### Finding the biaxial strain in the (110) plane that gives AlB3N4 (P-4m2) a target mean nearest-neighbour distance

This work finds, by PET-OMat-S calculations with UPET 0.3.1, the biaxial strain in the (110) plane for which the mean nearest-neighbour distance of AlB3N4 (P-4m2) equals 1.6474 Å to within 0.0020 Å. We considered exclusively the values -3, -1.5, 0, +1.5 and +3 %.

We start at +1.5 % and obtain 1.6409 Å. At this stage the result is too low. It is known that stretching a crystal usually moves its atoms apart. The search therefore moves to +3 %, which yields 1.6520 Å. Between the adjacent settings +1.5 % and +3 %, the results enclose the target of 1.6474 Å. Neither lies within the tolerance, however. The best available setting is +3 %, giving 1.6520 Å. A linear estimate puts the target at roughly +2.4 %.